# Finding the pressure that gives Ni2Pt2Si3Ge (Pm) a target change in volume per atom

I look for the pressure at which the change in volume per atom of Ni2Pt2Si3Ge (Pm) comes to -1.38 %, within 0.20 %, using PBEsol in VASP 6.6.1. I could only run the calculations at 2.5, 5, 7.5 and 10 GPa.

Starting at 7.5 GPa, I get -3.67 %. The value is too low. With only one run the direction is unknown, so I try 5 GPa next, which gives -2.54 %.

From a straight line through the last two points, the target should lie at about 2.4 GPa. The closest setting I can use is 2.5 GPa, and it gives -1.32 %. With this, the search is done. The result is within the tolerance, and it took three runs.